**Crystals of two elements screened for a given exciton binding energy**

This search went through 9 crystals of two elements to find one with an exciton binding energy of 1.66 eV, within 0.10 eV, with the exciton binding energy obtained for each candidate in turn from G0W0+BSE calculations in VASP. Structural relaxation had been carried out earlier with HSE06+D3, and the relaxed structures were used as given.

Before the search began, we collected the energy of the first bright exciton of each candidate from earlier calculations, as shown in the table.

| candidate | structure | first bright exciton (eV) |
|---|---|---|
| GeCl3 | R-3 | 5.547 |
| HgCl | I4/mmm | 4.547 |
| SO2 | Aea2 | 3.528 |
| GeI3 | R-3 | 3.015 |
| SF6 | Im-3m | 10.320 |
| CF4 | C2/c | 12.024 |
| CS2 | rutile | 5.258 |
| GeBr3 | R-3 | 4.109 |
| AsCl3 | R-3 | 4.755 |

Earlier results for crystals of two elements showed that those with a higher energy of the first bright exciton mostly had a larger exciton binding energy, and this guided the choice of candidates. HgCl was taken first, and its exciton binding energy came out at 0.73 eV. Since the value was too low, the next candidate had a higher energy of the first bright exciton. This was GeCl3, with an energy of the first bright exciton of 5.547 eV, and it gave 1.61 eV. This crystal met the requirement, and no further candidates were checked.